Among 13 crystals that contain aluminium, I looked for one with a minimum direct gap of 4.7 eV (within 0.2 eV), calculating candidates one by one with HSE06 in VASP. The geometries used here come from an earlier relaxation with PBE. The mean atomic mass is already known for all candidates:

\begin{tabular}{lrr}
\hline
candidate & structure & mean atomic mass (u) \\
\hline
VZn4AlO8 & P2/m & 33.39 \\
Al2SiGeO7 & Cm & 24.24 \\
Al2Au2TeSe3 & C2 & 101.55 \\
LuScAl2O6 & P-3m1 & 36.99 \\
CsAlH4 & I-4m2 & 27.32 \\
YAl2GaN4 & P3m1 & 33.58 \\
LaAlO3 & P3m1 & 42.78 \\
AlGa2Sb3 & P3m1 & 88.62 \\
AlGaO3 & R-3 & 28.94 \\
Al3GaAs2P2 & Pm & 45.31 \\
Al3InP4 & R3m & 39.96 \\
AlGaBN3 & P3m1 & 24.92 \\
Al2GaInO6 & R3 & 33.45 \\
\hline
\end{tabular}

For crystals that contain aluminium, previous results indicate that the mean atomic mass and the minimum direct gap tend to move in opposite directions: where the mean atomic mass is higher, the minimum direct gap is mostly smaller. This informs the order of candidates. The calculation for AlGa2Sb3, the first candidate, gives 0.8 eV. Too low, so YAl2GaN4 was next, as its mean atomic mass of 33.58 u is lower. The result was 3.5 eV. Since the result is below the target, I chose a crystal with a lower mean atomic mass, namely AlGaBN3 (24.92 u), which gave 4.6 eV. With this result, the crystal sought has been found, after three runs.